# Screening crystals that contain selenium by their band gap

Our goal is a band gap of 3.183 eV, within 0.080 eV, and the candidates are 9 crystals that contain selenium. Each is calculated separately with PBEsol+SOC using VASP 6.6.1. Before these calculations, the crystal structures had been relaxed with a different method, namely r2SCAN. Each candidate's mean atomic mass, known beforehand, appears in the table that follows.

```
candidate,mean atomic mass (u)
MnCuAgSnSe4 (I-4),83
YAgSe2 (P3m1),89
Mg2TeSe (I-42d),64
Cu2HgSiSe4 (I-42m),84
Cu2HgSiSe2S2 (Fmm2),72
Na2Al2SeS3 (C2),34
InCuSe2 (R-3m),84
CdSe (wurtzite),96
Al2Au2SeS3 (C2),78
```

The choice of candidates is guided by what earlier results show for crystals that contain selenium, namely that those with a higher mean atomic mass mostly have a smaller band gap. We start with Cu2HgSiSe4, for which the calculation gives 0.000 eV. Being below the target, the result points toward a lower mean atomic mass, so we calculate Na2Al2SeS3 (34 u) and find 3.228 eV. This is within the tolerance around the target of 3.183 eV, so the crystal sought has been found.